# Finding the pressure at which Cs2Se (P6_3/mmc) reaches a given minimum direct gap

The task is to determine at which pressure the minimum direct gap of Cs2Se (P6_3/mmc) comes to 1.98 eV within 0.02 eV. Each run is a PBE calculation in FLEUR. We are restricted to the settings 0, 0.5, 1 and 2 GPa, and no other runs can be performed.

Our first run is made at 0 GPa, and it gives 1.87 eV. With the first setting taken from one end of the range, the value it gives is too low, and so the search can only continue in one direction. Moving on to 1 GPa, we obtain 2.07 eV.

A linear estimate from the last two points puts the target at roughly 0.55 GPa, so the next run is at 0.5 GPa, the nearest setting we can use. It yields 1.98 eV. Since this is close enough to the target of 1.98 eV, no further runs are needed.